Which of 13 crystals that contain selenium has a mean nearest-neighbour distance of 2.830 Å, to within 0.020 Å? We calculate the mean nearest-neighbour distance with PBEsol in Quantum ESPRESSO, one candidate at a time. Before any calculation, we already know the mean atomic mass of each candidate, as listed below.

```
candidate     structure  mean atomic mass (u)
TaSbSe5            I4mm                   100
Ti9Se2             Pbam                    54
GaCuSiSe4          Aem2                    68
Bi2SeO2          I4/mmm                   106
MgCd2SeS2          Imm2                    65
Cd2PbTe2Se           Cm                   128
BiSeCl             Pnma                   108
HgSnSe2           P-4m2                   119
Ba3SiSe           Pm-3m                   104
P2Se5              Fdd2                    65
BaSe3            P4/mbm                    94
Ge2Sb2Te3Se2         Cm                   103
Zn2BeSeS2          P3m1                    47
```

Earlier results for crystals that contain selenium show that those with a higher mean atomic mass mostly have a larger mean nearest-neighbour distance. We use this to guide the choice.

Starting with Ba3SiSe, we obtain 3.265 Å. The value lies above the target. Moving to a lower mean atomic mass, we calculate MgCd2SeS2, whose mean atomic mass is 65 u, and get 2.490 Å. This is too low, so we turn to a crystal with a higher mean atomic mass: BaSe3, whose mean atomic mass is 94 u. It gives 2.835 Å. This crystal meets the requirement, which completes the search.